**Finding the pressure at which BaPbSO2 (P4/mmm) reaches a given lattice parameter c**

We want to find the pressure that brings the lattice parameter c of BaPbSO2 (P4/mmm) to 5.1908 Å, with a tolerance of 0.0070 Å, using PBE calculations in CP2K 2026.2. Runs are available only at 0, 1.5, 3 and 4.5 GPa, and no intermediate settings may be used.

We begin at 4.5 GPa and obtain 5.1532 Å. So far the value is too low. Since pressure usually shortens the lattice parameters, the next setting should lie on the side that corrects this, and we therefore try 3 GPa, which gives 5.1937 Å. Since this is close enough to the target of 5.1908 Å, no further runs are needed.